# The biaxial strain in the (010) plane needed for a chosen mean nearest-neighbour distance in Cd7HgS8 (Cm)

The question is at which biaxial strain in the (010) plane the mean nearest-neighbour distance of Cd7HgS8 (Cm) reaches 2.518 Å, within 0.001 Å. We answer it with PBEsol calculations in VASP. The available runs are at -2, -1, 0, +1 and +2 % only.

We start at 0 % and get 2.526 Å.
The current value is too high, and stretching a crystal usually moves its atoms apart. So the next run uses -2 %. The result is 2.511 Å.
Fit a straight line to the last two results and the target lands at roughly -1.1 %. At -1 %, the nearest setting, we get 2.518 Å.
That is inside the tolerance. No further runs are needed.